Which crystal should we pick? The candidates are 9 crystals that contain magnesium. The goal is a formation energy of -1.95 eV/atom, within 0.04 eV/atom. We compute the formation energy of each candidate separately, with PBE in the unnamed plane-wave code. Below is the known mean atomic mass of each candidate.

| candidate | structure | mean atomic mass (u) |
|---|---|---|
| Mg2InAgSe4 | Cm | 73.4 |
| Ba4MgZr5O15 | Cmmm | 50.8 |
| Mg6TeSe5 | P3m1 | 55.7 |
| Mg2ZrTiS6 | R3 | 38.0 |
| Mg3TeS2 | P3m1 | 44.1 |
| CaMg2HgS4 | R3m | 52.2 |
| Mg4Te3Se | P3m1 | 69.9 |
| Mg2Zn4Se5S | P3m1 | 61.4 |
| Mg2SiGeSn2O10 | Cm | 34.2 |

For crystals that contain magnesium, past results show a trend. When the mean atomic mass is higher, the formation energy is mostly higher as well. We let this guide the search.

We begin with CaMg2HgS4. Its calculated formation energy is -1.20 eV/atom. Above the target, so the next candidate should have a lower mean atomic mass. Mg2ZrTiS6, at 38.0 u, gives -1.38 eV/atom. Since the value exceeds the target, the next candidate should have a lower mean atomic mass. This is Mg2SiGeSn2O10, at 34.2 u, which yields -1.97 eV/atom. This crystal is the one we were looking for.